**Target Young's modulus among crystals that contain nitrogen**

Among 8 crystals that contain nitrogen, one with a Young's modulus of 360.0 GPa, within 3.0 GPa, is sought. Candidates are calculated one at a time with CHGNet 0.3.0 in the chgnet package. For each candidate, the volume per atom from earlier calculations is as follows.

```
candidate,volume per atom (Å³)
GaIn3N4 (R3m),15.0
ThN (rock salt),17.3
InN (wurtzite),16.1
Si3N4 (Fd-3m),8.4
ReMoN2O2 (Pc),10.7
Ta3SbN4O4 (Cm),13.9
NbPbNO2 (P4/mmm),13.8
ZrN (rock salt),12.3
```

The choice is guided by earlier results for crystals that contain nitrogen: where the volume per atom is larger, the Young's modulus is mostly lower. The search starts with Ta3SbN4O4, whose Young's modulus comes out as 127.3 GPa. Too low. Next is Si3N4, whose volume per atom is smaller at 8.4 Å³, giving 359.7 GPa. With the result inside the tolerance of the target, this crystal is the one sought. The search took two runs.